**Value of the pressure for a chosen lattice parameter a in GeAs2Te2S2 (Imm2)**

The lattice parameter a of GeAs2Te2S2 (Imm2) should reach 5.375 Å, within 0.005 Å. The pressure needed for this is found from PET-MAD-S 1.6 calculations in UPET. Calculations are available only at the following settings: 0, 1, 2, 3 and 4 GPa.

The run at 2 GPa comes first and gives 5.320 Å. The value so far is too low. Since pressure usually shortens the lattice parameters, the next run uses 1 GPa, which gives 5.346 Å. A linear estimate from the last two runs points to about -0.1 GPa. The closest setting available is 0 GPa, which gives 5.375 Å. With this value inside the tolerance, the search is complete after three runs.